### Finding a crystal with a given minimum direct gap among crystals that contain nitrogen

We seek a crystal among 9 crystals that contain nitrogen with a minimum direct gap of 3.235 eV, within 0.100 eV. The minimum direct gap is computed for one candidate at a time. The calculations use PBE in FLEUR. Before these calculations, the structures had been relaxed with PBEsol. The mean atomic mass is known for all candidates. The table gives it.

| candidate | mean atomic mass (u) |
|---|---|
| HfSnN2F2 (P-4m2) | 60.5 |
| Y2ScInN4 (P2/m) | 49.2 |
| HfSnN2 (Ima2) | 81.3 |
| YAl2GaN4 (Pmmm) | 33.6 |
| Si3Ge3N8 (R-3m) | 29.6 |
| Y2ScAlN4 (P2/m) | 38.2 |
| ZrSi4GeN8 (F-43m) | 27.7 |
| Al5BN6 (R3) | 19.1 |
| Y2ScInN4 (P4mm) | 49.2 |

For crystals that contain nitrogen, mean atomic masses and minimum direct gaps mostly move in opposite directions in earlier results. So a higher mean atomic mass points to a smaller minimum direct gap. The choice follows this rule. The first calculation is for Y2ScInN4 (P2/m). It yields 0.788 eV. The value falls short of the target. We pick a lower mean atomic mass. ZrSi4GeN8 has 27.7 u and yields 3.179 eV. This crystal is the one we were looking for. The search ends.